The question is which of 11 crystals of space group I4/mmm has an effective electron mass of 0.489 mₑ, within 0.010 mₑ. The effective electron mass is calculated for one candidate at a time with PBEsol in VASP 6.6.1.

Earlier calculations provide band gap for all candidates, as summarised below.

```
candidate,band gap (eV)
K2Li2I2O,2.76
Cs4NaLiSb2Cl12,1.03
Ba4As2O,0.54
K3Ca2Cl7,4.74
Cs2Pb2Br5Cl,1.45
Sr3Ti2O7,1.89
In2Pb3O5F2,1.87
Ca2PbO4,1.45
YSc2GaN4,0.42
Ba3Y2O5F2,3.76
Li2NiH4,0.37
```

The choice was guided by a trend seen in earlier results for crystals of space group I4/mmm: a larger band gap mostly comes with a larger effective electron mass. A first calculation for Ca2PbO4 yields 0.422 mₑ. Too low a value is obtained, so the search moves to a larger band gap. Sr3Ti2O7, at 1.89 eV, gives 0.574 mₑ. As the result is above the target, In2Pb3O5F2 was chosen next for its smaller band gap (1.87 eV). This gives 0.483 mₑ. With the target of 0.489 mₑ matched within tolerance, the search ends at this crystal after three runs.